# Screening crystals of three elements by effective hole mass

For 10 crystals of three elements, mBJ calculations in VASP determine the effective hole mass one crystal at a time until one matches 0.42 mₑ within 0.05 mₑ. A prior relaxation with PBEsol provides the crystal structures for these calculations.

Earlier calculations supply these values of the band gap for the candidates:

| candidate | band gap (eV) |
|---|---|
| Zn2GeO4 (spinel) | 3.5 |
| In2BP3 (I-4m2) | 1.0 |
| AlInS3 (R3c) | 2.8 |
| ScAgS2 (R3m) | 1.9 |
| SnSiO4 (C2/m) | 3.9 |
| MgCdTe2 (P-4m2) | 2.5 |
| AlGa3Sb4 (Pmm2) | 1.0 |
| Al4Sb3As (P-43m) | 1.4 |
| KTlO (C2/m) | 2.1 |
| ZrSiC2 (P6_3mc) | 1.2 |

This trend holds for crystals of three elements in earlier results: as the band gap gets larger, the effective hole mass mostly gets larger. It guides which candidate comes next.

AlGa3Sb4 comes first and gives an effective hole mass of 0.18 mₑ. The result falls short of the target. We pick Al4Sb3As, with a larger band gap of 1.4 eV, and obtain 0.24 mₑ. A linear estimate through the last two results gives a band gap of about 2.6 eV for the target. MgCdTe2, at 2.5 eV, comes closest among those left and yields 0.42 mₑ. The result falls within the tolerance of the target, so this crystal is the one sought, found after three runs.